Problem: at which strain along [001] under uniaxial stress does the transverse strain of Na3Ag2F5 (Immm) reach -0.77 %, within 0.08 %? I answer this with PBE calculations in GPAW 26.7.0. I can only carry out calculations at -2, -1, +1 and +2 % and at no other setting.

A first run at +1 % yields -0.37 %.

So far the value is too high. From physics, a crystal that is stretched in one direction usually shrinks across it. I therefore continue with +2 %, and the result is -0.73 %.

I am now within the tolerance of the target and stop after two runs.